We have 10 point defects in crystals that contain gallium and want one with a maximum gap near the Fermi level of 1.12 eV, allowing 0.03 eV. Calculations with r2SCAN+rVV10 in the unnamed code are made for one candidate at a time.

For each candidate, the table lists the distance to the site's neighbours from earlier calculations.

<table>
<tr><th>candidate</th><th>crystal structure</th><th>defect</th><th>mean distance to neighbours (Å)</th></tr>
<tr><td>Al2GaInTeSe3</td><td>–</td><td>Pb-doped, sheet, cell of 32 atoms</td><td>2.82</td></tr>
<tr><td>AlGa7Se5S3</td><td>P3m1</td><td>In-doped, cell of 48 atoms</td><td>2.54</td></tr>
<tr><td>GaAgO2</td><td>Pna2_1</td><td>Pb-doped, cell of 32 atoms</td><td>2.16</td></tr>
<tr><td>Sc3Ga2InN6</td><td>Cm</td><td>O-doped, cell of 24 atoms</td><td>2.27</td></tr>
<tr><td>GaN</td><td>zinc blende</td><td>3.7% Cr</td><td>1.95</td></tr>
<tr><td>Ga2AsP</td><td>R3m</td><td>S-doped, cell of 32 atoms</td><td>2.45</td></tr>
<tr><td>Ga2InP3</td><td>I-4m2</td><td>Pb-doped, cell of 30 atoms</td><td>2.67</td></tr>
<tr><td>Zn2GaAgSe4</td><td>I-42m</td><td>Sn-doped, cell of 32 atoms</td><td>2.68</td></tr>
<tr><td>AgGaS2</td><td>I-42d</td><td>Al-doped, cell of 64 atoms</td><td>2.26</td></tr>
<tr><td>ZnGa2O4</td><td>spinel</td><td>Co-doped, cell of 28 atoms</td><td>1.93</td></tr>
</table>

Among point defects in crystals that contain gallium, a larger distance to the site's neighbours has mostly gone together with a smaller maximum gap near the Fermi level in earlier results, and this guides our choice.

First we calculate In-doped AlGa7Se5S3 and find 1.53 eV. The result is above the target. We therefore try Pb-doped Al2GaInTeSe3, with a larger distance to the site's neighbours of 2.82 Å, and obtain 1.12 eV. This value is within the tolerance, so this crystal is the one we wanted.